### Selecting one of the films that contain arsenic by its electron affinity

This section searches 9 films that contain arsenic for an electron affinity of 3.91 eV, with a tolerance of 0.03 eV. The electron affinity is calculated for each candidate in turn, with PBEsol in Quantum ESPRESSO.

The table below lists the band gap of every candidate, taken from earlier calculations.

```
candidate         crystal structure    film  band gap (eV)
In3As2P(11-20)                 P3m1   4.2 Å            1.6
Al2AsP(110)                  Pmn2_1   6.8 Å            1.6
Ga3As2P(100)                   Imm2   5.9 Å            0.2
Al3Ga2As2P3(010)                 Cm   3.9 Å            1.9
ZnCdAsI(11-20)                  R3m   8.9 Å            1.3
Al2InAsP2(100)                 Imm2   8.0 Å            1.2
AlGa3As2P2(010)                  Cm   9.8 Å            0.8
AlInAs2(100)                 Pmn2_1   8.3 Å            1.1
AlInAsP(11-20)                  R3m  10.2 Å            0.9
```

For films that contain arsenic, earlier results suggest that the electron affinity is mostly smaller where the band gap is larger. The choice of candidates follows this trend.

First, AlGa3As2P2(010) is calculated. Its electron affinity is 4.45 eV. The result is above the target. The next candidate, In3As2P(11-20), has a larger band gap of 1.6 eV and gives 3.62 eV. On a straight line through the two latest results, the target corresponds to a band gap near 1.3 eV. Next is ZnCdAsI(11-20), the closest of those left at 1.3 eV. It gives 3.90 eV. This crystal is the one that was looked for, so the search ends after three runs.